Target density of W3MoS8 (P-6m2) and the biaxial strain in the (0001) plane that yields it

This section determines the biaxial strain in the (0001) plane that gives W3MoS8 (P-6m2) a density of 7.5 g/cm³, within 0.1 g/cm³, from CHGNet 0.3.0+D3(BJ) calculations in the chgnet package. The available settings are limited to -4.5, -3, -1.5 and 0 %.

At 0 %, the first calculation yields 7.1 g/cm³. We know that stretching a crystal usually lowers its density. As the present value is too low, the search continues with -1.5 % and obtains 7.2 g/cm³. A further step in the same direction, to -3 %, gives 7.3 g/cm³. The value moves toward the target but does not reach it. We go further, to -4.5 %, and obtain 7.5 g/cm³. This value is within the tolerance, which ends the search.

The next table records the complete sequence of runs described in this section, in the order in which we made them.

```
strain (%)  density (g/cm³)
0                       7.1
-1.5                    7.2
-3                      7.3
-4.5                    7.5
```